**Search over biaxial strain in the (001) plane for a target in-plane stress in Ti2WGe6 (C222)**

We search for the biaxial strain in the (001) plane at which the in-plane stress of Ti2WGe6 (C222) reaches -6.2 GPa within 1.0 GPa, using MACE-MPA-0 calculations in MACE. The available settings are limited to -3, -1.5, +1.5 and +3 %.

The search begins at +1.5 %, which gives 3.6 GPa. We know that more stretching needs more tensile stress. As the present value is too high, the search continues with -1.5 % and obtains -4.2 GPa. Since the previous step falls short, we proceed in the same direction to -3 %, which yields -9.6 GPa. None of the available settings gives a result within the tolerance. The results for the neighbours -3 % and -1.5 % enclose the target of -6.2 GPa, and -1.5 % lies nearest with -4.2 GPa. Interpolating linearly between them gives roughly -2.1 % for the target.